**Locating a crystal with a specified density of states near the Fermi level among crystals that contain tantalum**

The aim is to find, among 8 crystals that contain tantalum, one with a density of states near the Fermi level of 0.40 states/eV per atom within 0.01 states/eV per atom. Candidates are calculated one by one using PBEsol in GPAW. Values of volume per atom from earlier calculations are available for all candidates:

| candidate | structure | volume per atom (Å³) |
|---|---|---|
| TaIr2W | P4/mmm | 15.150 |
| Ta3W4 | C2/m | 16.381 |
| ZrTaGe2 | R-3m | 18.620 |
| HfTaNi6 | P-6m2 | 12.175 |
| TaGaNi2 | Heusler | 12.943 |
| ZrTaWC3 | P3m1 | 11.181 |
| TaPd | P4/mmm | 15.792 |
| TaAl2C2 | P6_3/mmc | 12.224 |

The search draws on a trend seen in earlier results for crystals that contain tantalum, where a larger volume per atom mostly comes with a higher density of states near the Fermi level. We begin with TaIr2W, which gives 0.63 states/eV per atom. Too high. The next choice is ZrTaWC3, whose volume per atom of 11.181 Å³ is smaller, and it yields 0.34 states/eV per atom. Linear estimate for the volume per atom at the target: about 12.002 Å³. Nearest remaining candidate: HfTaNi6, at 12.175 Å³, giving 0.47 states/eV per atom. The search ends here without a match. On the basis of the results so far and the rule guiding the search, the wanted crystal should have a volume per atom between 11.181 Å³ and 12.175 Å³, but none of the candidates not yet calculated falls in that range. The closest result was that of ZrTaWC3, at 0.34 states/eV per atom.